I wanted to find which of 8 crystals that contain yttrium has a longitudinal speed of sound of 6.2 km/s, within 0.1 km/s, calculating the longitudinal speed of sound for one candidate at a time with MACE-MPA-0 in MACE. For each candidate, the mean nearest-neighbour distance from earlier calculations is as follows.

```
candidate     structure  mean nearest-neighbour distance (Å)
LaYRu4Sb4          C2/m                                2.733
YSc2AlN4           P2/m                                2.234
YNiCu              Imma                                2.721
Y3InO6               Pc                                2.223
Y2ScSb3            Immm                                3.023
Lu4Y2O9              R3                                2.224
YInS2               R3m                                2.863
Cs2Y2Hg2Se5S       Amm2                                2.841
```

For crystals that contain yttrium, earlier results show that a larger mean nearest-neighbour distance mostly goes with a lower longitudinal speed of sound, and I choose the next candidate on that basis.

Starting candidate: Lu4Y2O9, result 5.1 km/s.

The result is below the target. Next came Y3InO6, with a smaller mean nearest-neighbour distance of 2.223 Å, which gave 6.2 km/s.

This is the crystal the search was meant to find, and no further candidates need checking.